The task is to find, among 9 crystals that contain silver, a crystal with a band gap of 0.5 eV, within 0.1 eV. We calculate the band gap for one candidate after another, with vdW-DF3-opt2 in Quantum ESPRESSO 7.5.

From earlier calculations, the mean nearest-neighbour distance of each candidate is already known. The values are listed below.

```
candidate	mean nearest-neighbour distance (Å)
CdAg2SiTe4 (I-42m)	2.6444
Al2GaAg3S6 (P31m)	2.4168
GaAgTe2 (P-4m2)	2.7030
AgAu3 (I4/mmm)	2.9006
ScAgO2 (P6_3/mmc)	2.0872
AgAuSn8 (C222)	2.8892
AgSn4 (Ccce)	2.8900
AgAu2Sn (P4/mmm)	2.8737
HfBeAg2S4 (I-42m)	2.2626
```

To choose among the candidates, we use a trend seen in earlier results for crystals that contain silver: those with a larger mean nearest-neighbour distance mostly show a smaller band gap. The first candidate is HfBeAg2S4, and its band gap comes out as 1.8 eV. This is too high, so we turn to a crystal with a larger mean nearest-neighbour distance: GaAgTe2, whose mean nearest-neighbour distance is 2.7030 Å. It gives 0.0 eV. The last two results give a linear estimate. The target should lie at a mean nearest-neighbour distance of about 2.5807 Å. Among those left, CdAg2SiTe4 is closest at 2.6444 Å. It yields 0.2 eV. This is too low, so we turn to a crystal with a smaller mean nearest-neighbour distance: Al2GaAg3S6, whose mean nearest-neighbour distance is 2.4168 Å. It gives 1.3 eV. So the search ends without a match. Taking the results so far together with the rule that guided the search, the crystal we want should have a mean nearest-neighbour distance between 2.4168 Å and 2.6444 Å, yet none of the candidates we have not tried falls in that range. The closest we came was CdAg2SiTe4, at 0.2 eV.